Biaxial strain in the (100) plane required for a target strain normal to the plane in Cu3Ag3Sn2 (Pm)

At which biaxial strain in the (100) plane does the strain normal to the plane of Cu3Ag3Sn2 (Pm) come to 1.546 %, within 0.300 %? Calculations with PBEsol in SIESTA answer this. The available settings are limited to -2, -1, +1 and +2 %, and no runs are possible between or beyond them.

At −2 %, the first calculation gives 2.876 %. With the result too high, the choice of the next setting follows from the fact that a crystal that is stretched in a plane usually gets thinner across it. Running +1 % gives −1.250 %.

The straight line through the last two points crosses the target at about −1.0 %. Running at −1 %, the closest available setting, gives 1.435 %. The value falls within the tolerance of the target, which completes the search in three runs.